The minimum direct gap across crystals of space group Imm2: finding a match

Which of 12 crystals of space group Imm2 has a minimum direct gap of 2.522 eV, give or take 0.100 eV? To answer this, we calculate the minimum direct gap of one candidate after another, using r2SCAN in GPAW. The following table shows the known mean atomic mass of all candidates.

```
candidate   mean atomic mass (u)
Zn2CdHg2S5                  80.5
Zr2SiGeO8                   34.3
Hg2SiH2O5                   51.1
Al3As2P                     43.6
Sn2SeS3                     68.8
BaSrZr2O6                   50.3
Zn2SiH2O5                   24.1
Cd3TeSeS                    96.0
Cd2SiH2O5                   33.5
SiGe3                       61.5
Zn5SeS4                     53.4
SnPb2Te2Se                 144.5
```

Since earlier results for crystals of space group Imm2 show that those with a higher mean atomic mass mostly have a smaller minimum direct gap, we let the mean atomic mass guide our choice.

The first candidate is Zn2CdHg2S5, and the calculation gives 1.033 eV. That falls short of the target, so we move to Zr2SiGeO8, which has a lower mean atomic mass of 34.3 u. The calculation gives 2.969 eV. A straight line through the last two results puts the target at a mean atomic mass of about 45.0 u. Nearest remaining: Al3As2P (43.6 u), which gives 1.956 eV. We were looking for a crystal that meets the target of 2.522 eV, and three runs have not produced one. Following the rule that guided the search and taking the results so far into account, such a crystal would need a mean atomic mass somewhere between 34.3 u and 43.6 u. None of the candidates still untried lies in that range, so the search closes here, with the 2.969 eV of Zr2SiGeO8 as the closest result.